# Strain along [001] under uniaxial stress as a control on the minimum direct gap of La2Sn2O7 (Fd-3m)

I sought the strain along [001] under uniaxial stress at which the minimum direct gap of La2Sn2O7 (Fd-3m) comes to 2.769 eV with a tolerance of 0.006 eV, running PBEsol calculations in the unnamed plane-wave code at several settings. The available data are limited to the settings -3, -2, -1 and 0 %.

A first calculation at 0 % yields 2.845 eV. I began at one end of the range of settings, and the result there was too high. All remaining candidates lie on the opposite side, so the second run uses -1 %. It gives 2.812 eV. On a linear estimate from the last two runs, the target lies at about -2.3 %. The next run was therefore at -2 %, which is as close as the settings allow, and it gives 2.772 eV. With this result inside the tolerance, no further runs are needed. The search took three runs.